Which of 15 crystals that contain silicon has an elastic constant C11 of 252.56 GPa, within 10.00 GPa, is determined with SevenNet-l3i5 in SevenNet 0.13.0, the elastic constant C11 being calculated for one candidate at a time. The candidates are listed below together with their mean nearest-neighbour distance, taken from earlier calculations.

```
candidate	mean nearest-neighbour distance (Å)
Si3Ge (P-4m2)	2.38
ThPt2Si2 (Fmmm)	2.60
Ca6SiSnO2 (P4/mmm)	2.59
Gd2MnFeSi2 (P-4m2)	2.55
Si2Ge3Pb (I-4m2)	2.49
HfSi5SnC5 (P3m1)	1.97
ZrHfSiN3 (P3m1)	2.09
MgZnSiGeP4 (I-4)	2.32
CoRuSi4 (R-3m)	2.31
Hf2SiSnO8 (I-4m2)	1.86
SiGe2 (fluorite)	2.68
SiGe2Sn3 (P3m1)	2.61
VNiSi (half-Heusler)	2.37
Si5Sn7 (P3m1)	2.63
MnPtSi (half-Heusler)	2.55
```

It is known from earlier results for crystals that contain silicon that the elastic constant C11 is mostly lower when the mean nearest-neighbour distance is larger. The search is directed accordingly.

As the first candidate, Si2Ge3Pb is calculated, and its elastic constant C11 comes out as 104.32 GPa. The value lies below the target. The next candidate, ZrHfSiN3, has a smaller mean nearest-neighbour distance (2.09 Å) and yields 353.40 GPa. From a linear estimate through the last two results, the target corresponds to a mean nearest-neighbour distance of about 2.25 Å. The closest remaining candidate is CoRuSi4, with 2.31 Å, which yields 169.73 GPa. No crystal was found. To reach 252.56 GPa, a mean nearest-neighbour distance between 2.09 Å and 2.31 Å would be required according to the results and the search rule, and no untried candidate has one. The value for CoRuSi4, 169.73 GPa, came closest.